### Volume per atom of NbMoSeS3 (P3m1) as a function of pressure

The question considered here is at which pressure the volume per atom of NbMoSeS3 (P3m1) reaches 18.574 Å³, to within 0.040 Å³. It is answered by calculations with r2SCAN+D3(BJ) in the unnamed plane-wave code. It should be understood that results can be obtained solely at 0, 0.5, 1, 1.5 and 2 GPa.

The initial run is made at 0 GPa. It gives 19.300 Å³.

The value obtained so far is too high. Since pressure lowers the volume per atom, the next run is made at 1 GPa, which gives 18.899 Å³.

According to a straight line through the last two points, the target lies at about 1.81 GPa. Of the available settings, 2 GPa is nearest. It yields 18.574 Å³.

This value lies within the tolerance, so no further runs are needed.

For reference, every run is collected below in the order of execution.

```
pressure (GPa)  volume per atom (Å³)
0                             19.300
1                             18.899
2                             18.574
```